Screening of crystals of space group P2_1/c that contain germanium for a chosen volume per atom

The aim is a volume per atom of 14.78 Å³ (within 0.60 Å³) among 10 crystals of space group P2_1/c that contain germanium. PBEsol calculations in VASP treat one candidate at a time. Known values of mean atomic mass for all candidates are given in the following table.

```
candidate  mean atomic mass (u)
GeSnSe4                      85
Sr3Ge2As4                    79
GeO2                         35
GeTe2O6                      47
HfGeO4                       53
Ge2O3                        39
Ca2GeO4                      31
ZnGeN2                       42
Pd2SiGe                      78
TiGeO4                       31
```

Within crystals of space group P2_1/c that contain germanium, previous results link a higher mean atomic mass mostly to a larger volume per atom. The next candidate is chosen with this in mind. The first candidate, Sr3Ge2As4, gives a volume per atom of 26.87 Å³. Since the value is too high, GeO2 is tried next, having a lower mean atomic mass of 35 u. It yields 14.15 Å³. Following a straight line through the last two results points to a mean atomic mass of roughly 37 u. The nearest candidate, Ge2O3 with 39 u, gives 11.02 Å³. The result for Ge2O3 moved away from the target, against the rule of thumb, so mean atomic mass is not the only factor. The search continues. A higher mean atomic mass is needed, and HfGeO4 (53 u) is calculated next, returning 10.84 Å³. With HfGeO4, the rule of thumb based on mean atomic mass fails, and the result moves away from the target. The search continues. Next is Pd2SiGe, whose mean atomic mass of 78 u is higher. Its result is 15.19 Å³. This identifies the crystal sought, which concludes the search.